## Which biaxial strain in the (001) plane gives TmZn (CsCl type) the volume per atom we want

At what biaxial strain in the (001) plane does the volume per atom of TmZn (CsCl type) come to 21.62 Å³ (within 0.03 Å³)? To find out, we ran CHGNet 0.3.0 calculations in the chgnet package. The available settings are -2.4, -1.2, 0, +1.2 and +2.4 %, and no others can be run.

The first result, at 0 %, is 21.77 Å³. Given that stretching a crystal usually gives it more volume, and with the last value too high, the search moves on to -1.2 %. That run gives 21.62 Å³. With that, the result is inside the tolerance and no further runs are needed.